A volume per atom of 16.35 Å³, within 0.05 Å³, was sought for TiAl (P4/mmm) by varying the biaxial strain in the (001) plane. All runs were performed with optB88-vdW in VASP. No settings other than -3, -1.5, 0, +1.5 and +3 % can be used in the calculations.

The calculation at 0 %, the first of the series, gave 16.11 Å³. The result up to this point was too low. This, together with the fact that stretching a crystal usually gives it more volume, led to +1.5 % being calculated next, and 16.33 Å³ was obtained. With this, the target was reached to within the tolerance after two runs in total.